Crystals with the rock-salt structure screened for a target density

A crystal with a density of 7.1 g/cm³ (tolerance 0.3 g/cm³) is sought among 13 crystals with the rock-salt structure. Each candidate is calculated in turn, using RPBE+D4 in VASP 6.6.1.

The candidates are listed with their known mean atomic masses:

| candidate | mean atomic mass (u) |
|---|---|
| InAs | 94.9 |
| SrO | 51.8 |
| KI | 83.0 |
| InP | 72.9 |
| BaO | 76.7 |
| CdS | 72.2 |
| CaO | 28.0 |
| HgTe | 164.1 |
| NiO | 37.3 |
| HfB | 94.7 |
| PbSe | 143.1 |
| NaF | 21.0 |
| KBr | 59.5 |

For crystals with the rock-salt structure, a higher mean atomic mass has mostly been found together with a higher density in earlier results. The next candidate was selected on this basis.

The search begins with CaO, which gives 3.3 g/cm³. Since the result is too low, KI follows, its mean atomic mass being higher at 83.0 u. It gives 3.0 g/cm³. Contrary to expectation, KI lies further from the target. So the mean atomic mass alone does not decide the outcome, and the search goes on. To raise the value, PbSe is calculated (mean atomic mass 143.1 u, higher): 8.2 g/cm³. To bring the value down, InAs is calculated (mean atomic mass 94.9 u, lower): 7.0 g/cm³. This crystal is the one sought, and the search ends here.